Using PBE+U in VASP 6.6.1, we calculate the net spin moment per atom of 11 crystals that contain gallium, one at a time, until we find one at 4.638 μB within 0.080 μB. The table below gives the volume per atom for each candidate, taken from earlier calculations.

| candidate | structure | volume per atom (Å³) |
|---|---|---|
| GaTl2CoF7 | Imma | 16.0 |
| Ga6Ni2B4O17 | Cm | 12.4 |
| Ba2GaCoO5 | Ima2 | 15.3 |
| GdGa9Fe2 | P6/mmm | 17.1 |
| Gd5AlGa2 | I4/mcm | 26.4 |
| SrGd2Ga3Ag8 | C2/m | 21.3 |
| Y2Ga2Ni2O9 | Pbam | 12.8 |
| Cr2Ga2GeO8 | C2/m | 11.7 |
| Gd2Ga2Ni3 | Pmma | 18.1 |
| Na4GaFeO5 | Cmcm | 13.2 |
| GaFe2O4 | Imma | 11.0 |

When choosing among crystals that contain gallium, it helps that a larger volume per atom has mostly gone with a larger net spin moment per atom in earlier results for such crystals. We let this guide the search.

First up is GdGa9Fe2. Its net spin moment per atom is 0.616 μB. The value lies below the target, so we turn to Gd5AlGa2, whose volume per atom of 26.4 Å³ is larger. It comes out at 4.693 μB. That makes this crystal the one we wanted, and the search is done.